At which thickness of a film with (001) faces does the band gap of SiO2 (P4_12_12) come to 3.68 eV, within 0.02 eV? This question is answered here with LDA calculations in VASP. Only the settings 5.2, 6.9, 8.6 and 10.3 Å were available for the runs.

The first run, at 5.2 Å, gives 3.32 eV. A value below the target was obtained in the first run, which used a setting at one end of the range. The search is therefore continued on the one remaining side, with 6.9 Å. The result is 3.54 eV. Because the last step was in the right direction but too small, 8.6 Å was tried next, further along, and it gives 3.61 eV. The last step went in the right direction but not far enough, so the next run was made further on at 10.3 Å, which gives 3.68 eV. This meets the target of 3.68 eV within the tolerance, which brought the search to an end.